The aim was to find the strain along [110] under uniaxial stress at which the mean nearest-neighbour distance of ZrO2 (P4_2/nmc) reached 2.084 Å, within 0.001 Å. Each run was a PET-OMat-S calculation in UPET. Runs were possible only at -2, -1, 0, +1 and +2 %.

At 0 %, the first result was 2.078 Å. The value so far was too low. Since stretching a crystal usually moves its atoms apart, the next run used +1 %, which gave 2.081 Å. The straight line through the two latest points met the target at about +2.0 %. At +2 %, the nearest available setting, the result was 2.085 Å. The result matched the target of 2.084 Å within the tolerance, and no further runs were made.